Searching films with (110) faces for a target electron affinity

Out of 9 films with (110) faces, we look for one with an electron affinity of 2.06 eV, within 0.10 eV, and compute the electron affinity one candidate at a time with PBE+D3(BJ) in Quantum ESPRESSO 7.5. Before these calculations, we relax the crystal structures with a different method, PBE.

Earlier calculations tell us the band gap of all the candidates. Let us write them down.

```
candidate      crystal structure                             film  band gap (eV)
SiC(110)             zinc blende                  6.2 Å, H-capped           2.46
NaCl(110)              rock salt                            8.1 Å           4.31
MgO(110)               rock salt                            9.0 Å           2.04
CsI(110)               CsCl type                           16.5 Å           3.35
RbNaHI(110)                 P4mm                            9.2 Å           3.10
Mg2SO(110)                P4/mmm                           19.4 Å           3.06
Sn2H(110)                      –  9 Å, H-capped, H at the surface           0.28
Ge2N2O(110)                    –            9 Å, N at the surface           1.69
K4Na2Te3(110)                  –            8 Å, K at the surface           1.78
```

If we look at earlier results for films with (110) faces, a larger band gap mostly comes with a smaller electron affinity. We choose the next candidate with that in mind.

First up is Ge2N2O(110). It comes out at 5.12 eV. That is too high, so we pick a crystal with a larger band gap: NaCl(110), at 4.31 eV, which gives 2.05 eV. This crystal fits 2.06 eV, and the search ends here after two runs.